The minimum direct gap of Li2TaNbO6 (C2) was to be brought to 5.721 eV, within 0.008 eV, by choice of the strain along [001] under uniaxial stress. The runs used HSE06@PBE in GPAW. The crystal structures had been relaxed with PBEsol beforehand. The set of settings was fixed in advance at -1, -0.5, 0, +0.5 and +1 %, so runs could be made at these values only.

The search began at 0 %, which gave 5.809 eV. The value was too high. With only one run, the direction was unknown, so a second run followed at -0.5 %, giving 5.766 eV. The last two runs, joined by a straight line, met the target near -1.02 %. The next run used -1 %, as near as was available, and gave 5.723 eV. The value lay within the tolerance, which ended the search.